Among 11 crystals that contain aluminium, the aim was a minimum direct gap of 1.448 eV to within 0.100 eV. Each candidate was calculated in turn with PBE in VASP 6.6.1. Each candidate's volume per atom, taken from earlier calculations, is given in the table.

<table>
<tr><th>candidate</th><th>structure</th><th>volume per atom (Å³)</th></tr>
<tr><td>ScAlGaBiO6</td><td>R3</td><td>11.273</td></tr>
<tr><td>Cs2NaAlF6</td><td>Fm-3m</td><td>16.730</td></tr>
<tr><td>AlGa2As2P</td><td>I-4m2</td><td>22.701</td></tr>
<tr><td>Al3SbAsP</td><td>Imm2</td><td>24.637</td></tr>
<tr><td>Al3Ga2As2P3</td><td>R3m</td><td>21.930</td></tr>
<tr><td>YSc2AlN4</td><td>I4/mmm</td><td>11.770</td></tr>
<tr><td>Al2In2AsP3</td><td>Amm2</td><td>24.122</td></tr>
<tr><td>Al2GaN3</td><td>Pm</td><td>11.014</td></tr>
<tr><td>AlGa4As5</td><td>R3m</td><td>23.729</td></tr>
<tr><td>Al7As4P3</td><td>C2</td><td>22.334</td></tr>
<tr><td>AlGa5P6</td><td>C222</td><td>20.848</td></tr>
</table>

In earlier results for crystals that contain aluminium, the minimum direct gap was mostly smaller when the volume per atom was larger. The candidates were chosen with this in mind.

The minimum direct gap of AlGa2As2P, the first candidate, was 1.073 eV. The value fell short of the target, so we moved to a smaller volume per atom and took Al3Ga2As2P3 (21.930 Å³), which gave 1.197 eV. This was too low, so the next candidate had a smaller volume per atom: AlGa5P6, at 20.848 Å³. It gave 1.709 eV. The search closed after three runs without a result. Judged by the values obtained and the rule guiding the search, the volume per atom sought lay between 20.848 Å³ and 21.930 Å³. None of the candidates not yet computed fell within those limits. The closest value was 1.197 eV, for Al3Ga2As2P3.